### Choosing the biaxial strain in the (001) plane that gives Na2CoSnO4 (C2/m) a target density

The task in this exercise is to find the biaxial strain in the (001) plane that brings the density of Na2CoSnO4 (C2/m) to 5.093 g/cm³, to within 0.010 g/cm³, using PBE as implemented in the unnamed code. Calculations are available only at the following settings: -2, -1, 0, +1 and +2 %.

Starting at +2 %, the calculation yields 4.925 g/cm³. The value so far is too low. Because stretching a crystal usually lowers its density, the next setting should lie on the side this indicates, so we try +1 %. It gives 4.993 g/cm³. Continuing in the same direction to -1 % gives 5.132 g/cm³. Drawing a straight line through the last two points gives an estimate of about -0.4 %. We run the nearest setting, 0 %, and get 5.062 g/cm³. The settings -1 % and 0 % are neighbours, and the target of 5.093 g/cm³ lies between their results, yet neither result is close enough. The nearer one is 0 %, with 5.062 g/cm³. A straight line between the two results reaches the target at about -0.4 %.